The question here is which of 16 crystals that contain indium has a band gap of 0.67 eV, within 0.07 eV, with the band gap calculated for one candidate at a time at the PBE+D3 level in CP2K 2026.2. The crystal structures used here had previously been relaxed with PBE.

The table below gives the mean atomic mass of each candidate, which is known beforehand.

```
candidate	structure	mean atomic mass (u)
InP	wurtzite	72.90
In2CuAgSe2S2	P-4	77.89
Ga2In3P5	I-4m2	63.88
InN	zinc blende	64.41
InAlSb2	R3m	96.33
In2PN	P3m1	68.66
GaIn3Sb4	Cm	112.65
GaInO3	Cm	46.51
AlGaIn2Se6	P-6m2	80.02
GaInSbAs	P3m1	95.31
InHO2	Pmn2_1	36.96
In2S3	R-3c	65.16
In2Ge2O7	C2/m	44.26
Al2Ga3InN6	Cm	38.50
AlGa4In3N8	Pm	47.65
InHg	R-3m	157.70
```

Since earlier results for crystals that contain indium show that those with a higher mean atomic mass mostly have a smaller band gap, the mean atomic mass of each candidate offered a guide to where its band gap would lie. The first candidate is InAlSb2, whose band gap comes out as 0.20 eV. As the result falls short of the target, the search turns to a crystal with a lower mean atomic mass, namely InP (72.90 u), and obtains 0.49 eV. The linear estimate points to a mean atomic mass of about 58.36 u, and among the crystals still available Ga2In3P5, at 63.88 u, lies closest. It gives 0.69 eV. As this result meets the target within the tolerance, this crystal is the one being looked for, and the search was complete after three runs.